You wanted to know at which shear strain between [11-20] and [1-100] Ca2HN (P-3m1) has a minimum direct gap of 1.912 eV, to within 0.010 eV. I ran r2SCAN in VASP at several settings to find out. The crystal structures were relaxed with PBE before these calculations. For the setting itself, the options are limited to 0, +1.5, +3 and +4.5 %.

The run at 0 % came first, with 2.082 eV. After the first result came back too high at an end of the range, the search could only go one way. +1.5 % was next in line and returned 2.001 eV. A linear estimate from the last two runs gives about +3.1 %. Running at +3 %, the nearest setting available, gave 1.919 eV. That was close enough, so the search ended after three runs.